### The electron affinity of films with (001) faces and the search for a wanted value

Among 16 films with (001) faces, we look for one whose electron affinity comes to 3.88 eV within 0.20 eV, calculating the electron affinity with PBEsol in GPAW for one candidate after another.

Previous calculations have already established the band gap of the candidates, and these values are listed here.

```
candidate,crystal structure,film,band gap (eV)
NaH(001),rock salt,11.9 Å,3.3
LiBr(001),rock salt,16.5 Å,4.9
CdSnO3(001),Pnma,8.2 Å,0.8
Sr2TiO4(001),I4/mmm,18.8 Å,2.0
Ge(001),diamond,"18.7 Å, H-capped",0.6
Hf3Se2O4(001),–,"8 Å, Se at the surface",0.9
GeSnO4(001),P2_1/c,4.9 Å,1.1
BaS2(001),Cmcm,6.0 Å,1.2
MgSnO3(001),C2/m,18.1 Å,2.0
AlHO2(001),Pa-3,9.5 Å,4.3
HfTiO4(001),P2_1,10.2 Å,2.5
PbSO3(001),Pnma,6.8 Å,3.4
CsReN2F2(001),C2/c,9.2 Å,1.6
AlN(001),rock salt,10.1 Å,3.4
Hf3Si2O10(001),–,"8 Å, Si at the surface",3.4
Ge2PbSe3(001),–,"9 Å, Ge at the surface",0.6
```

Earlier results for films with (001) faces show that those with a larger band gap mostly have a smaller electron affinity. This guides the choice among the candidates.

For the first candidate, Sr2TiO4(001), the electron affinity is found to be 2.09 eV.

As the last result is too low, we move to Ge(001), whose band gap is smaller at 0.6 eV, and obtain 3.83 eV.

This meets the target 3.88 eV within the tolerance, and the search among the crystals concludes after two runs.